**Which biaxial strain in the (100) plane brings the density of Zr3HfO8 (P-4m2) to a set value?**

Which biaxial strain in the (100) plane gives Zr3HfO8 (P-4m2) a density of 7.00 g/cm³, to within 0.01 g/cm³? Runs with PBE in VASP settle the question. Only the settings 0, +0.75, +1.5 and +2.25 % are available for runs.

At +1.5 %, the first calculation yields 6.88 g/cm³. So far the result is too low. We know that stretching a crystal usually lowers its density. This tells us which side to search, and the next run uses 0 %, which gives 7.00 g/cm³. With this result the search is complete.